### Screening crystals that contain gallium for a given bulk modulus

We look for a bulk modulus of 32.68 GPa, within 4.00 GPa, among 10 crystals that contain gallium. Each candidate is calculated in turn with PET-OMAD-S in UPET.

Here are the mean nearest-neighbour distances of all candidates, taken from earlier calculations.

\begin{tabular}{lrr}
\hline
candidate & structure & mean nearest-neighbour distance (Å) \\
\hline
Ga3InSb4 & P-4m2 & 2.673 \\
GaIn4N5 & Imm2 & 2.076 \\
Ga2BAs2P & Imm2 & 2.175 \\
GaAgSiSe4 & I-4 & 2.357 \\
BaAlGa & P-6m2 & 2.913 \\
GaAlP2 & P-4m2 & 2.361 \\
GaIn2Se3 & P-3m1 & 2.836 \\
Ga3AlAs4 & Pm-3m & 2.646 \\
AlGa3Bi3P & Cm & 2.548 \\
Sc3Ga2N5 & C2/m & 2.146 \\
\hline
\end{tabular}

Among crystals that contain gallium, a larger mean nearest-neighbour distance has mostly gone with a lower bulk modulus in earlier results. The search uses this to pick candidates.

For AlGa3Bi3P, the first candidate, the result is 46.21 GPa.

Too high, so a larger mean nearest-neighbour distance is wanted next. Ga3AlAs4, with 2.646 Å, gives 75.60 GPa.

For Ga3AlAs4 the value went the wrong way. This shows that mean nearest-neighbour distance is only a rough guide, and the search continues. Since the value lies above the target, we take GaIn2Se3, whose mean nearest-neighbour distance is larger at 2.836 Å. Its result is 48.87 GPa.

Above the target. Next is BaAlGa, with a mean nearest-neighbour distance of 2.913 Å, which is larger. The calculation gives 34.83 GPa.

The result is within the tolerance. This is the crystal we were searching for.